This section searches 12 crystals that contain nitrogen for a minimum direct gap of 4.02 eV ± 0.10 eV. Calculations use HSE03 in VASP, one candidate at a time. Crystal structures were relaxed with PBEsol before these calculations.

The candidates and their known mean atomic mass:

```
candidate  structure  mean atomic mass (u)
InN         wurtzite                 64.41
Y2AlN3         P-3m1                 41.14
ScAl2N3         P3m1                 23.49
B2PN             R3m                 16.65
BN          wurtzite                 12.41
ScGaN2          R-3m                 35.67
Sc5AlN6         P2/m                 27.98
Hf3Si3N8         P-6                 52.27
GaInN2          P3m1                 53.14
GaIn2N3        P-3m1                 56.90
Sc2InN3         Immm                 41.13
ScAlInN3        P3m1                 38.13
```

The choice of the next candidate follows a trend seen in earlier results for crystals that contain nitrogen: a higher mean atomic mass mostly comes with a smaller minimum direct gap. The first candidate is Sc5AlN6. Its minimum direct gap is 0.93 eV. This is too low, so a crystal with a lower mean atomic mass is next: BN, with 12.41 u. It gives 9.68 eV. Fitting a straight line to the last two points gives a mean atomic mass of about 22.48 u. ScAl2N3, at 23.49 u, is the nearest match left. It yields 4.04 eV. This crystal fits the search, which ends after three runs.